**Target mean nearest-neighbour distance: a search among crystals that contain nitrogen**

This workflow searches 15 crystals that contain nitrogen for a mean nearest-neighbour distance of 2.3494 Å, accepting results within 0.0200 Å. Each candidate is calculated in turn with PBEsol in Quantum ESPRESSO.

For all candidates, the mean atomic mass is available in advance:

```json
[
  {"candidate": "ZrSi2N4 (Imma)", "mean atomic mass (u)": 29.06},
  {"candidate": "Ta5VN6 (P-62m)", "mean atomic mass (u)": 86.64},
  {"candidate": "Sc3AlIn3N7 (Cm)", "mean atomic mass (u)": 43.17},
  {"candidate": "ZrV4N5 (R-3m)", "mean atomic mass (u)": 36.50},
  {"candidate": "AlGaInN3 (P2_1)", "mean atomic mass (u)": 42.26},
  {"candidate": "Cu6Br3N (Fm-3m)", "mean atomic mass (u)": 63.50},
  {"candidate": "Al2In3BN6 (Cm)", "mean atomic mass (u)": 41.11},
  {"candidate": "ZrHf2WN4 (P2/m)", "mean atomic mass (u)": 86.01},
  {"candidate": "Y2InN3 (I4/mmm)", "mean atomic mass (u)": 55.78},
  {"candidate": "SrCaBrN (P2/m)", "mean atomic mass (u)": 55.40},
  {"candidate": "NaLiAsPN4 (I-4)", "mean atomic mass (u)": 23.98},
  {"candidate": "HfNb2N3 (I4/mmm)", "mean atomic mass (u)": 67.72},
  {"candidate": "RbTiCuN2 (P-4m2)", "mean atomic mass (u)": 44.98},
  {"candidate": "GaN (NiAs type)", "mean atomic mass (u)": 41.87},
  {"candidate": "Hf4TiCrC2N4 (Amm2)", "mean atomic mass (u)": 74.49}
]
```

Among crystals that contain nitrogen, a higher mean atomic mass has mostly gone with a larger mean nearest-neighbour distance in earlier results. The search uses this to decide which candidate to try.

The first candidate is Sc3AlIn3N7, with a calculated mean nearest-neighbour distance of 2.1898 Å.

As the value falls short of the target, a crystal with a higher mean atomic mass is chosen next. This is Y2InN3, at 55.78 u, and the result is 2.3565 Å.

With this result inside the tolerance, the crystal sought has been found.